The task is to locate the pressure for which the change in volume per atom of Hf3BC2 (I4/mmm) equals -3.351 %, with a tolerance of 0.200 %. All runs use PBE in VASP. Calculations are available only at 4, 8, 12 and 16 GPa, so the question can be answered only for these settings.

The search begins at 12 GPa, where the result is -4.962 %. Because the value falls short of the target and one run gives no direction, the next calculation is made at 4 GPa, with the result -1.793 %. A linear estimate based on the last two results gives about 7.9 GPa. At 8 GPa, the nearest available setting, the value is -3.441 %. With this value inside the tolerance, no further runs are needed.